Finding the biaxial strain in the (0001) plane that gives YNb3Mn3Ge6 (P6mm) a chosen density

At what biaxial strain in the (0001) plane does the density of YNb3Mn3Ge6 (P6mm) reach 7.78 g/cm³, within 0.02 g/cm³? We answer this with calculations using PBEsol in the unnamed plane-wave code. Only the following settings are available for runs: -1.6, -0.8, 0, +0.8 and +1.6 %.

Starting at 0 %, we find 7.69 g/cm³. Because stretching a crystal usually lowers its density, a result that is too low points toward -1.6 %. Running at -1.6 %, we obtain 7.87 g/cm³. The linear estimate from the last two runs is about -0.80 %. The nearest setting we can use is -0.8 %, and it yields 7.78 g/cm³. That is within the tolerance, and the search is complete.